# Searching among crystals of three elements for a chosen volume per atom

To find which of 9 crystals of three elements reaches a volume per atom of 26.7 Å³ within 0.9 Å³, candidates are calculated in turn with PBE in the unnamed code.

Each candidate's mean atomic mass, which is already available, is given in the table below.

```
candidate	structure	mean atomic mass (u)
Sn2PbO3	P4/nmm	82.1
Ga5Sb2As3	I-4m2	81.7
V3MoS8	P-6m2	42.1
ZrTi3C4	I4/mmm	35.4
Ca3CrSe4	Pm-3m	61.0
AlIn2Sb3	P4mm	103.7
TiTe3Se	P4mm	101.9
Li3GaC	P6_3/mmc	20.5
Cd3TeSe2	I4/mmm	103.8
```

Among crystals of three elements, a higher mean atomic mass has mostly gone together with a larger volume per atom in earlier results, and the search uses this as a guide. The first candidate is Li3GaC, and its volume per atom comes out as 14.3 Å³. Since the last result is too low, Ca3CrSe4 is chosen next for its higher mean atomic mass of 61.0 u. The calculation gives 26.9 Å³. That value is close enough to the target of 26.7 Å³, so this crystal is the one sought.